Dependence of the lattice parameter a of MgO (rock salt) on share of Mg replaced by Cd

The question is at which share of Mg replaced by Cd the lattice parameter a of MgO (rock salt) comes to 4.2364 Å to within 0.0300 Å. It is answered by calculations with PET-OMat-S in UPET. The available settings are limited to 0, 25, 50, 75 and 100 %, and each run uses one of these.

The first run is made at 25 % and gives 4.4460 Å.

Above target, direction unknown. Second run at 0 %: 4.2566 Å.

The result agrees with the target of 4.2364 Å to within the tolerance, so the search is complete after two runs.